Problem: at which pressure does the lattice parameter a of ZnCdTe2 (R3m) reach 4.4846 Å, to within 0.0040 Å? We answer this with PBE calculations in SIESTA. Keep in mind that calculations are available only at 0, 0.5, 1 and 2 GPa, so the answer has to be one of these settings.

We start at 0 GPa and obtain 4.5591 Å. So far the result is too high. Recall that pressure usually shortens the lattice parameters. Following that, we try 1 GPa next and obtain 4.5222 Å. The linear estimate through the last two runs is about 2.02 GPa. At 2 GPa, the nearest setting available, the result is 4.4826 Å. This is within the tolerance, so the search stops here.